Finding the share of Ti replaced by Hf at which ZrTi3O8 (C222) reaches a target lattice parameter c

At which share of Ti replaced by Hf does the lattice parameter c of ZrTi3O8 (C222) reach 5.6280 Å, within 0.0100 Å? This question is answered by calculations with MACE-MPA-0 in MACE. Each run must use one of the following settings: 0, 33.3, 66.7 and 100 %.

The run at 100 % serves as a starting point and gives 5.7020 Å.
An initial value above the target, obtained at the limit of the range, left settings on only one side to try. Next was 33.3 %: 5.5770 Å.
The last two runs suggest, by a linear estimate, a setting of about 61 %. The closest one available is 66.7 %, and it yields 5.6317 Å.
This result lies within the tolerance of the target, and the search ends here.